### Finding the biaxial strain in the (001) plane for a target density in Ga3InAs4 (P-43m)

The workflow varies the biaxial strain in the (001) plane for Ga3InAs4 (P-43m). It stops when the calculated density is within 0.010 g/cm³ of 5.689 g/cm³. All runs use PET-OMAD-S+D3(BJ) in UPET. Calculations are restricted to the settings -2.4, -1.2, 0, +1.2 and +2.4 %.

The starting setting is 0 %. The calculated value there is 5.555 g/cm³. The value so far is too low. Since stretching a crystal usually lowers its density, the next setting is taken from the side this points to. That setting is -2.4 %. It gives 5.684 g/cm³. The result is close enough to the target. The search finishes after two runs.